### A search among crystals of space group P4mm for a chosen maximum zone-centre phonon frequency without LO shift

In this section I look among 12 crystals of space group P4mm for one whose maximum zone-centre phonon frequency without LO shift is 350 cm⁻¹, to within 4 cm⁻¹. Each candidate was calculated in turn with PET-OMat-S, using UPET. I begin with the bulk modulus of the candidates, known from earlier calculations and given in the table below.

```
candidate,bulk modulus (GPa)
Ba2Pd4Si3P,76.7
Ti5Al10Co,110.6
Ti2Ta2Al5Ni,133.5
Al3CoNiCu,144.8
Ga2Fe3Co3C,174.8
MnNi4Pd2Pt,165.0
Ti2Al3AgRu4,156.2
TiAlCoRh,171.3
NiPdSi2,159.9
Ni2Ir2SiGe,214.8
Na2Al2SiAs,33.5
CoNi2PtSi8,146.9
```

My choice is guided by earlier results for crystals of space group P4mm, in which those with a higher bulk modulus mostly also show a higher maximum zone-centre phonon frequency without LO shift.

The first candidate is Ni2Ir2SiGe, with a maximum zone-centre phonon frequency without LO shift of 435 cm⁻¹. Since the value exceeds the target, the next candidate should have a lower bulk modulus. I chose TiAlCoRh (171.3 GPa) and obtained 368 cm⁻¹. The straight line through the previous two points meets the target at a bulk modulus near 159.6 GPa. I chose NiPdSi2, at 159.9 GPa, as the nearest remaining candidate and found 374 cm⁻¹. The result for NiPdSi2 does not follow the rule of thumb and lies further from the target. The bulk modulus is therefore not the only factor, and I continue. Since the value exceeds the target, the next candidate should have a lower bulk modulus. I chose CoNi2PtSi8 (146.9 GPa) and obtained 396 cm⁻¹. The result for CoNi2PtSi8 moved away from the target, contrary to the rule of thumb, so the bulk modulus is evidently not all that matters. I continue the search nonetheless. As the value is too high, I went on to Ti2Ta2Al5Ni, whose bulk modulus of 133.5 GPa is lower. The calculation gives 338 cm⁻¹. On a linear estimate, the target corresponds to a bulk modulus of about 136.3 GPa. Among the candidates not yet tried, Al3CoNiCu is closest with 144.8 GPa. Its result is 353 cm⁻¹. Al3CoNiCu meets the target of 350 cm⁻¹ with 353 cm⁻¹, after six runs.